Among 11 crystals of two elements, the one with a band gap of 8.022 eV, within 0.300 eV, was sought. The band gap was calculated for one candidate at a time with PBE0@PBE in GPAW 26.7.0. The geometries were taken from an earlier relaxation with PBE. Known values of mean atomic mass for the candidates are given in the table.

| candidate | structure | mean atomic mass (u) |
|---|---|---|
| GeSe | R3m | 75.80 |
| GeO2 | P3_221 | 34.88 |
| HfO2 | P4_2/nmc | 70.16 |
| Au2S | Pn-3m | 142.00 |
| Si2Sn | Imm2 | 58.29 |
| SiO2 | C2 | 20.03 |
| SiGe | C2/c | 50.36 |
| NaSi | I4_1/acd | 25.54 |
| PtS | P4_2/mmc | 113.57 |
| SiO2 | P6_422 | 20.03 |
| AlN | zinc blende | 20.49 |

Among crystals of two elements, a higher mean atomic mass has been found in earlier results to go mostly with a smaller band gap, and the choice of candidates was guided accordingly.

First, GeSe was calculated, yielding a band gap of 1.416 eV. A crystal with a lower mean atomic mass was needed after this low value, and SiO2 (P6_422), at 20.03 u, was calculated, giving 8.139 eV. With this, the sought crystal was found after two runs in total.